A wanted formation energy and where to find it among crystals of space group C2/m

In this example we search 12 crystals of space group C2/m for a formation energy of -0.4314 eV/atom, allowing 0.0800 eV/atom, and we calculate the formation energy of one candidate at a time with LAK in VASP. As a guide, the following table gives the known mean atomic mass of each candidate.

```
candidate  mean atomic mass (u)
SnPb3S4                     109
Mg6TeSe5                     56
Mg2As2O7                     28
W2SiGeO8                     50
SiGeSn2O8                    39
ZnGe2O3                      43
TiNbRe2                     128
ZnPb2O3                      88
TaAs2                       110
Li5TaO5                      27
Ti2SiGe                      49
Ca2BiSbO6                    51
```

Among crystals of space group C2/m, a higher mean atomic mass has mostly gone together with a higher formation energy in earlier results. We use this trend to decide which candidate to try next.

Our first choice is Ca2BiSbO6, for which we obtain -2.3085 eV/atom. As the last result is too low, we pick TiNbRe2, whose mean atomic mass of 128 u is higher, and find -0.3317 eV/atom. As the last result is too high, we pick TaAs2, whose mean atomic mass of 110 u is lower, and find -0.4243 eV/atom. The result lies close enough to the target of -0.4314 eV/atom, and this crystal is therefore the one sought.